Calculations with GPAW at the PBEsol level are used to find the biaxial strain in the (0001) plane at which NbCo6W (P-6m2) has a volume per atom of 11.184 Å³ ± 0.040 Å³. No runs are provided outside the set -2.4, -1.2, 0, +1.2 and +2.4 %.

At 0 %, the first calculation yields 11.362 Å³. The current value is too high. Since stretching a crystal usually gives it more volume, the next setting is -2.4 %, which gives 10.987 Å³. A linear estimate based on the last two runs gives -1.1 %. The closest available setting is -1.2 %. It yields 11.175 Å³. The result matches 11.184 Å³ within the tolerance. The search ends after three runs.